This memo tracks a search over 11 sheets that contain chlorine. Target energy above the bulk: 0.310 J/m², within 0.008 J/m². Runs use PET-OMAD-S+D3(BJ) in UPET 0.3.1, one crystal at a time. The candidates and their layer spacing, as found in earlier calculations, are as follows.

\begin{tabular}{lrr}
\hline
candidate & form & layer spacing (Å) \\
\hline
LiGaCl4 & 2 layers & 5.63 \\
MgZnCl4 & 2 layers & 5.70 \\
ZrTiN2Cl2 & 2 layers & 8.86 \\
ZrNCl & 2 layers & 8.92 \\
AlClO & 2 layers & 7.62 \\
CdCl2 & 2 layers & 5.69 \\
Mg3ICl5 & 2 layers & 6.09 \\
MgCdCl4 & 2 layers & 5.69 \\
Zn2NCl & 2 layers & 6.36 \\
YScCl6 & 2 layers & 5.76 \\
MgCl2 & 3 layers & 5.70 \\
\hline
\end{tabular}

The choice follows a trend seen in earlier results. For sheets that contain chlorine, those with a larger layer spacing mostly have a higher energy above the bulk.

Run 1 is MgCdCl4. The energy above the bulk comes out at 0.289 J/m². Too low. Next is a crystal with a larger layer spacing: Mg3ICl5, at 6.09 Å. It gives 0.268 J/m². Mg3ICl5 breaks the rule of thumb. Its result is further from the target, so the layer spacing alone is not enough. The search continues. Since that is too low, we pick a crystal with a larger layer spacing, namely AlClO at 7.62 Å. It gives 0.308 J/m². That matches the target of 0.310 J/m². This is the crystal sought.